Goal: among 15 crystals of space group I-4m2 that contain selenium, a crystal with a longitudinal speed of sound of 4.5 km/s (within 0.1 km/s). Each candidate was run singly with PBEsol in VASP. Earlier calculations had given the mean nearest-neighbour distance for every candidate. These values are listed below.

```
candidate,mean nearest-neighbour distance (Å)
Zn3Se2S,2.39
Cd3Te2Se,2.73
Al2AgAsSe2,2.46
Zn3TeSe2,2.48
In2AgAsSe2,2.61
Be4CdSe3S2,2.21
Hg3Te2Se,2.75
Zn3Te2Se,2.55
Cd2HgSeS2,2.55
Sc2AgAsSe2,2.58
Cd5TeSe4,2.66
Cd5Te4Se,2.76
Be2Cd3Se4S,2.42
Zn4CdSe3S2,2.40
BeCd2Se3,2.45
```

The next candidate was chosen using earlier results for crystals of space group I-4m2 that contain selenium, in which a larger mean nearest-neighbour distance mostly came with a lower longitudinal speed of sound.

Run 1 was on Hg3Te2Se. The longitudinal speed of sound came to 2.8 km/s. Since the value was too low, the next candidate needed a smaller mean nearest-neighbour distance. Zn3Se2S, at 2.39 Å, was run and gave 4.7 km/s. From a straight line through the last two points, the target lay at a mean nearest-neighbour distance of about 2.43 Å. Be2Cd3Se4S, at 2.42 Å, was the closest match left, and it gave 4.3 km/s. Result too low. Moved to a smaller mean nearest-neighbour distance with Zn4CdSe3S2 (2.40 Å): 4.5 km/s. Its result lay within the tolerance, so this was the crystal looked for. The search ended after four runs.